I search 8 crystals of three elements for a band gap of 8.4 eV, within 0.1 eV, calculating each candidate in turn with DD-r2SCANH in VASP. The crystal structures used here had been relaxed beforehand with HSE06.

The mean atomic mass of all candidates is known beforehand. It is given in the following table.

\begin{tabular}{lrr}
\hline
candidate & structure & mean atomic mass (u) \\
\hline
YBiO3 & P-3m1 & 69 \\
AlAgSe2 & I-42d & 73 \\
Li2CO3 & P6\_3/mmc & 12 \\
AlAgS2 & I-42d & 50 \\
SiGe6O8 & F-43m & 39 \\
GaBN2 & P-4m2 & 27 \\
BaMoO4 & I4\_1/a & 50 \\
Mg3CdSe4 & P-43m & 63 \\
\hline
\end{tabular}

The choice follows what earlier results show for crystals of three elements, namely that the band gap tends to fall as the mean atomic mass rises.

1. My first run is for AlAgSe2, and the result is 2.6 eV.
2. Since this falls short, the next candidate should have a lower mean atomic mass. I choose Li2CO3, at 12 u, and get 8.4 eV.

This crystal meets the target, and I end the search.